Search over biaxial strain in the (0001) plane for MoS2 (P6_3/mmc). Target volume per atom: 17.75 Å³ ± 0.03 Å³. Method PBE+D3(BJ), program unnamed. The grid of settings is fixed at 0, +0.75, +1.5 and +2.25 %, so every run has to use one of these.

The starting run, at +2.25 %, yields 17.96 Å³. As stretching a crystal usually gives it more volume, a value that is too high calls for a step toward +0.75 %. That run gives 17.53 Å³. A straight line through the last two runs reaches the target near +1.52 %. Nearest available setting +1.5 % gives 17.74 Å³. At +1.5 % the result, 17.74 Å³, meets the target of 17.75 Å³.